This search looks for the thickness of a film with (110) faces at which the mean nearest-neighbour distance of GdS (rock salt) comes to 2.762 Å, within 0.002 Å, using SevenNet-l3i5 in SevenNet. Only the settings 3.9, 5.9, 7.8 and 9.8 Å are available for runs.

The first run, at 3.9 Å, gives 2.713 Å. The opening run at the extreme setting falls short of the target. This leaves settings on one side only, and 7.8 Å comes next, with a result of 2.756 Å.

Since the last step did not go far enough, the next run lies beyond it, at 9.8 Å, and gives 2.763 Å. This lies within the tolerance of the target, so the search ends here.